The question is which biaxial strain in the (0001) plane gives CsIO3 (R3m) a minimum direct gap of 2.864 eV, within a tolerance of 0.010 eV. Each step is a calculation with PBEsol, carried out in FLEUR MaX-R8.1. The geometry of each crystal came from an earlier relaxation with r2SCAN, a method other than the one used for the values here. Runs are available at -2.4, -1.6, -0.8 and 0 % and at no other settings.

The first run, at 0 %, gives 3.083 eV. The search began at the edge of the range, where the result turned out too high. That narrowed the options to settings on one side only, and the following run, with −1.6 %, gives 2.938 eV. A linear estimate from the last two runs points to roughly −2.42 %, so the next run uses the nearest available setting, −2.4 %, and yields 2.862 eV. That is within the tolerance, so the search ends there, after three runs.

The following table brings all of the runs together, keeping the order in which they were done.

```
strain (%)  minimum direct gap (eV)
0                             3.083
−1.6                          2.938
−2.4                          2.862
```